**Finding the share of Sb replaced by Bi that gives Ge2Sb2Te5 (Cm) the wanted volume per atom**

This section looks for the share of Sb replaced by Bi that brings the volume per atom of Ge2Sb2Te5 (Cm) to 34.16 Å³ within 0.09 Å³. Each run is a PET-OMat-S calculation in UPET. Runs can only be done at the following settings: 0, 25, 50, 75 and 100 %.

Starting at 0 %, we obtain 32.28 Å³. The first run, at the outermost setting, gave a value that is too low. With that, the search can only move in one direction. Next comes 25 %, with a result of 32.81 Å³. The linear estimate from the last two runs is about 89 %. At 100 %, the nearest available setting, we get 34.17 Å³. That is close enough to 34.16 Å³, and the search ends after three runs.